**The biaxial strain in the (111) plane at which Si3Ge4Sn (P-43m) reaches the wanted mean nearest-neighbour distance**

Our aim was to tune the biaxial strain in the (111) plane until the mean nearest-neighbour distance of Si3Ge4Sn (P-43m) came within 0.001 Å of 2.451 Å. All runs were done in tblite with GFN1-xTB. The runs were limited to -2.25, -1.5, -0.75 and 0 %, so no other settings were available to us.

At −0.75 %, the result is 2.470 Å. So far the value is too high. We know that stretching a crystal usually moves its atoms apart, so the next step was −1.5 %, which gave 2.460 Å.

Drawing a straight line through the last two results puts the target near −2.17 %, so we ran the closest available setting, −2.25 %, and got 2.451 Å. That is within the tolerance, so the search stops here.